The question is which of 9 films with (11-20) faces reaches an electron affinity of 4.1 eV within 0.1 eV. Calculations with HSEsol in VASP 6.6.1 address one candidate at a time. The calculations use structures relaxed earlier with PBEsol. The table below lists the band gap of every candidate, taken from earlier calculations.

| candidate | crystal structure | film | band gap (eV) |
|---|---|---|---|
| Si5Sn(11-20) | P3m1 | 7.9 Å, H-capped | 1.745 |
| In20As3P15N2(11-20) | – | 10 Å, N at the surface | 1.392 |
| Sn2TeSe(11-20) | R-3m | 4.3 Å | 1.587 |
| Ba2SO(11-20) | R-3m | 4.1 Å | 3.138 |
| TiSiC2(11-20) | P3m1 | 9.7 Å | 1.735 |
| GeTe(11-20) | R3m | 16.6 Å | 0.922 |
| Ga4InSbAs4(11-20) | R3m | 4.1 Å | 2.051 |
| Al2SbP(11-20) | P3m1 | 6.1 Å | 1.085 |
| Hg2TeSe(11-20) | R3m | 6.7 Å | 1.327 |

Earlier results for films with (11-20) faces show that those with a larger band gap mostly have a smaller electron affinity. This guides the choice of candidates. The first candidate is Ga4InSbAs4(11-20), with an electron affinity of 3.5 eV. The value is too low. Sn2TeSe(11-20), with a smaller band gap of 1.587 eV, comes next and gives 3.6 eV. That is too low. Next comes a crystal with a smaller band gap: Hg2TeSe(11-20), at 1.327 eV. It gives 4.3 eV. From a straight line through the last two points, the target corresponds to a band gap of about 1.401 eV. In20As3P15N2(11-20), at 1.392 eV, comes nearest among those left and yields 4.1 eV. This crystal is the one sought. Search complete.